# The density of states near the Fermi level of crystals that contain hafnium and the selection of a candidate

Among 11 crystals that contain hafnium, the aim is to find one with a density of states near the Fermi level of 0.44 states/eV per atom, within 0.02 states/eV per atom, calculating one candidate at a time with optB88-vdW in SIESTA. Relaxed structures were taken from a prior step with r2SCAN. Listed below is the mean atomic mass of each candidate, which is already known.

| candidate | mean atomic mass (u) |
|---|---|
| Zr3HfC4 (Pm-3m) | 63 |
| HfNbC (R3m) | 94 |
| HfTaC (P3m1) | 124 |
| ZrHf5N2 (C2) | 126 |
| Hf4CN (Cmmm) | 123 |
| Hf3TiN4 (Pm-3m) | 80 |
| Hf2TiTaSi4 (Pmmm) | 87 |
| Hf3Ge2 (P4/mbm) | 136 |
| HfTi2CN2 (P-3m1) | 52 |
| ZrHf5C2 (C2) | 126 |
| HfTi3CN3 (R3m) | 47 |

Within crystals that contain hafnium, earlier results show that the density of states near the Fermi level is mostly higher where the mean atomic mass is higher. This tendency guides the selection. For Hf3Ge2, the first candidate, the density of states near the Fermi level comes out as 0.71 states/eV per atom. To bring the value down, the next candidate is HfNbC, whose mean atomic mass is lower at 94 u. The result is 0.67 states/eV per atom. Too high a result points to a lower mean atomic mass, and Zr3HfC4, at 63 u, is calculated next, yielding 0.13 states/eV per atom. The last two results, joined by a straight line, point to a mean atomic mass of about 81 u. With 80 u, Hf3TiN4 comes closest of the remaining candidates. Its result is 0.38 states/eV per atom. From a straight line through the last two points, a mean atomic mass of about 84 u should meet the target. The nearest candidate left is Hf2TiTaSi4, at 87 u, giving 0.52 states/eV per atom. Taken together, the five runs narrow the expected mean atomic mass of the wanted crystal to the range between 80 u and 87 u, with 0.44 states/eV per atom as the aim. None of the candidates not yet tried lies in that range, so the search stops here. The closest value obtained was 0.38 states/eV per atom, for Hf3TiN4.